Suppose we need Ca2SiO4 (I4/mmm) with a lattice parameter a of 3.5592 Å, within 0.0060 Å. Which pressure achieves this? Calculations with HSE06 in VASP will tell. Calculations are available only at the following settings: 0, 4, 8 and 16 GPa.

The first run, at 4 GPa, gives 3.5411 Å. Recall that pressure usually shortens the lattice parameters. The value so far being too low, the next run takes 0 GPa, and the result is 3.5692 Å. Between the neighbouring settings 0 GPa and 4 GPa lies the target, 3.5592 Å, but neither result is within the tolerance. The search therefore ends without a match. The closest is 0 GPa, giving 3.5692 Å. Interpolating in a straight line gives about 1.4 GPa.